**Finding the pressure that gives ZrSi2O6 (C222) the wanted lattice parameter c**

The aim here is to find the pressure at which ZrSi2O6 (C222) has a lattice parameter c of 5.945 Å, within 0.007 Å. The calculations use rigid-ion Morse in LAMMPS. Runs exist for 0, 2, 4 and 8 GPa and for no other settings.

At 0 GPa, the first result is 6.092 Å. So far the result is too high. We know that pressure usually shortens the lattice parameters, so the search moves to 4 GPa. That run gives 6.014 Å. Going by a straight line through the last two runs, the target should be at about 7.5 GPa. Running at the nearest setting, 8 GPa, gives 5.945 Å. That result is within the tolerance, which ends the search.